A search through crystals that contain mercury for a given bulk modulus

One of 12 crystals that contain mercury is wanted with a bulk modulus of 41 GPa, within 1 GPa. Candidates are calculated one at a time with PET-OMat-S, using UPET 0.3.1. For every candidate, the volume per atom is known from previous calculations, as the following table shows.

```
candidate      structure  volume per atom (Å³)
Cd3Hg3SeS5            Cm                27.184
ZnCd2HgS4             Pc                24.712
HgPb4Se5          I4/mmm                29.010
Mn2HgTe3            Imm2                33.401
Zn5Hg3Te8           P3m1                32.215
HgPdPtTe3           C2/m                25.531
ZnHgS2            P6_3mc                23.419
Ac2ZnHg          Heusler                31.723
Zn3HgTe2SeS           Cm                27.287
HgTe         zinc blende                37.075
KNdMgHg            F-43m                31.191
Cd2HgTeSeS            C2                30.852
```

For crystals that contain mercury, previous calculations show that those with a larger volume per atom usually have a lower bulk modulus, and the search makes use of this trend.

1. First in line is HgPb4Se5, with a calculated bulk modulus of 45 GPa.
2. Since the value is above the target, the search moves to a crystal with a larger volume per atom, namely Cd2HgTeSeS (30.852 Å³), which gives 42 GPa.

This result is close enough to the target of 41 GPa, which makes this crystal the one sought.